Finding a target minimum direct gap among crystals that contain lanthanum

We search among 8 crystals that contain lanthanum for one with a minimum direct gap of 2.190 eV. A difference of 0.100 eV is allowed. Each candidate is calculated in turn with TASK in VASP 6.6.1. The structures used here come from an earlier relaxation with r2SCAN. The known values of the mean atomic mass are these:

| candidate | mean atomic mass (u) |
|---|---|
| LaGaO3 (R-3c) | 51 |
| LaN (P6_3/mmc) | 76 |
| La2ScAlO6 (R-3) | 45 |
| LaSO (Cmce) | 62 |
| La2AlGaO6 (R-3) | 47 |
| LaTa3O9 (Pnma) | 64 |
| La2AlInO6 (R-3) | 52 |
| LaAlO3 (R-3c) | 43 |

Earlier results hold a useful hint for crystals that contain lanthanum. Those with a higher mean atomic mass tend to have a smaller minimum direct gap. So the mean atomic mass guides the search. We begin with La2AlInO6 and obtain 5.889 eV. The value is above the target. Next comes LaN, whose mean atomic mass is higher at 76 u. The result is 1.221 eV. The value is below the target. Next comes LaTa3O9, whose mean atomic mass is lower at 64 u. The result is 3.833 eV. No crystal was found. The wanted mean atomic mass lies between 64 u and 76 u, judging by the results and the rule that guided the search. The untried candidates all fall outside this range. The closest was LaN, with 1.221 eV.